Calculations (PBEsol, VASP 6.6.1) are used to find at which pressure the Young's modulus of ZrB2 (P6/mmm) equals 580 GPa, to within 3 GPa. Runs are possible only at the following settings: 0, 2.5, 5, 7.5 and 10 GPa.

At 2.5 GPa, 566 GPa is obtained. The value is below the target. A second run at 7.5 GPa is made to find the direction and gives 596 GPa. By a straight line through the two latest results, the target lies at about 4.8 GPa. The run at 5 GPa, nearest to it, gives 581 GPa. The value is within the tolerance, and the search was stopped here, after three runs.